This search looks for the biaxial strain in the (100) plane that brings the volume per atom of W2Mo2Se7S (Cm) to 19.710 Å³. A deviation of up to 0.030 Å³ is accepted. All runs use CHGNet 0.3.0+D3(BJ) in the chgnet package. Calculations could be carried out at -1.5, -0.75, 0, +0.75 and +1.5 % and at no other settings.

The starting point is 0 %. It gives 19.544 Å³. The result so far is too low. It is known that stretching a crystal usually gives it more volume. The next run therefore uses +1.5 %. It gives 19.869 Å³.

A linear estimate from the last two points puts the target near +0.77 %. We run at +0.75 %, the closest setting available. The result is 19.696 Å³. The result falls within the tolerance. In total, the search took three runs.

The following table repeats each run from the text above in sequence.

| strain (%) | volume per atom (Å³) |
|---|---|
| 0 | 19.544 |
| 1.5 | 19.869 |
| 0.75 | 19.696 |